Calculations with PBE+U in VASP were run on 12 crystals of space group Ama2 that contain oxygen, one at a time, to find one whose band gap on the k-point mesh reached 2.87 eV within 0.10 eV. A gap below 0.1 eV counts as zero. Candidates, with their mean atomic mass already known:

<table>
<tr><th>candidate</th><th>mean atomic mass (u)</th></tr>
<tr><td>Tl2Ni2Si2O7</td><td>53</td></tr>
<tr><td>Na2Co2Si2O7</td><td>26</td></tr>
<tr><td>Co2Ag2Si2O7</td><td>39</td></tr>
<tr><td>CrNi2BiO6</td><td>47</td></tr>
<tr><td>Cr2SnO4</td><td>41</td></tr>
<tr><td>Mn2BiSb3O8</td><td>58</td></tr>
<tr><td>Na2Mn2Si2O7</td><td>25</td></tr>
<tr><td>Mn2PbO4</td><td>54</td></tr>
<tr><td>Mn2Ag2Si2O7</td><td>38</td></tr>
<tr><td>Ni2PbSb3O8</td><td>58</td></tr>
<tr><td>Mn2Ag2Ge2O7</td><td>45</td></tr>
<tr><td>VAuO2</td><td>70</td></tr>
</table>

Previous results for crystals of space group Ama2 that contain oxygen had shown that the band gap on the k-point mesh was mostly smaller where the mean atomic mass was higher. This was used to pick candidates. A first calculation on Cr2SnO4 gave a band gap on the k-point mesh of 0.63 eV. Since the value was too low, the next candidate needed a lower mean atomic mass. Na2Mn2Si2O7, at 25 u, was run and gave 2.88 eV. That matched the target of 2.87 eV within the tolerance, and the search among crystals stopped here.